Choice of biaxial strain in the (001) plane for a target mean nearest-neighbour distance in WMo (Cmmm)

For WMo (Cmmm), the mean nearest-neighbour distance is to be brought to 2.6209 Å, within 0.0060 Å, by choice of biaxial strain in the (001) plane. Each run is a calculation with PBE in CP2K. The calculations are restricted to the settings -4.5, -3, -1.5 and 0 %.

The first run, at 0 %, gives 2.7478 Å. With the value too high, the next setting is chosen on the side indicated by physics: stretching a crystal usually moves its atoms apart. This gives −3 %, with the result 2.6657 Å. A line through the last two points meets the target at about −4.6 %. The run at −4.5 %, the nearest setting, yields 2.6245 Å. This meets the target 2.6209 Å within the tolerance. The search ends, having taken three runs.